### The strain normal to the plane of NbWMoSi6 (Fmm2) as the biaxial strain in the (001) plane is varied

Our question concerns NbWMoSi6 (Fmm2): what biaxial strain in the (001) plane brings its strain normal to the plane to 0.7 %, give or take 0.1 %? To find out, we run PBEsol calculations in VASP 6.6.1. The calculations in this exercise can only be run at the following settings: -2.4, -1.2, +1.2 and +2.4 %.

The first calculation, at +2.4 %, yields -0.8 %. Since the value is too low and a crystal that is stretched in a plane usually gets thinner across it, there is no need to test settings on the other side. The next run, at -1.2 %, produces 0.4 %.

Fitting a straight line through the last two runs, we expect the target at about -2.1 %, so the next run is at -2.4 %, the nearest possible setting. It gives 0.8 %. This result is within the tolerance, which completes the search.